# The density of crystals that contain arsenic and the closest match to a target

The task is to find, among 11 crystals that contain arsenic, one with a density of 4.229 g/cm³ within 0.100 g/cm³. Candidates are calculated one by one with PET-OMAD-S in UPET.

Known values of the mean atomic mass for all candidates:

| candidate | structure | mean atomic mass (u) |
|---|---|---|
| Al6Sb2AsP3 | P3m1 | 47.77 |
| AlIn3As2P2 | Pm | 72.90 |
| Mg4As2O9 | P-3c1 | 26.07 |
| AlB3As2P2 | R3m | 33.90 |
| GaIn2AsP2 | P3m1 | 72.71 |
| Sr3Zn6Sb3AsP2 | P31m | 77.15 |
| InBAsN | R3m | 53.64 |
| Tl2SnAs2S6 | P-3 | 79.06 |
| Mo2AsN | P-6m2 | 70.21 |
| Al4SbAsN2 | P-42m | 41.58 |
| Ca5As3H | P6_3/mcm | 47.35 |

Among crystals that contain arsenic, a higher mean atomic mass has mostly gone with a higher density in earlier results, and the search uses this as a guide.

The first candidate is InBAsN, with a density of 6.027 g/cm³.

This is too high, so the next candidate has a lower mean atomic mass: AlB3As2P2, at 33.90 u. It gives 3.851 g/cm³.

The last two results, joined by a straight line, call for a mean atomic mass near 37.33 u. Among those left, Al4SbAsN2 (41.58 u) is closest. It gives 4.176 g/cm³.

This is the crystal that was looked for, and the search stops here.